Among 8 films with (110) faces that contain oxygen, we looked for one with a minimum direct gap of 1.2 eV, within 0.1 eV. The minimum direct gap was calculated with PBE in VASP 6.6.1, candidate by candidate.

The mean nearest-neighbour distance of every candidate was already known from earlier calculations. Here they are.

| candidate | crystal structure | film | mean nearest-neighbour distance (Å) |
|---|---|---|---|
| ZnO(110) | zinc blende | 9.8 Å | 1.952 |
| MgCO3(110) | Pnma | 4.7 Å | 1.421 |
| Al2O3(110) | C2/m | 8.6 Å | 1.771 |
| Zn2CdO3(110) | – | 10 Å, Cd at the surface | 2.013 |
| CdO(110) | zinc blende | 5.5 Å | 2.142 |
| ScPO4(110) | I4_1/amd | 7.1 Å | 1.656 |
| Lu2Si2O7(110) | C2/m | 10.6 Å | 1.737 |
| MgO(110) | zinc blende | 16.3 Å | 1.966 |

Among films with (110) faces that contain oxygen, a larger mean nearest-neighbour distance had mostly gone with a smaller minimum direct gap in earlier results. We used this to choose.

The search began with Zn2CdO3(110), which gave 0.4 eV. The result was below the target. We chose ZnO(110), whose mean nearest-neighbour distance was smaller at 1.952 Å. It gave 1.2 eV. That was within the tolerance, so this crystal was the one sought. No more crystals were tried.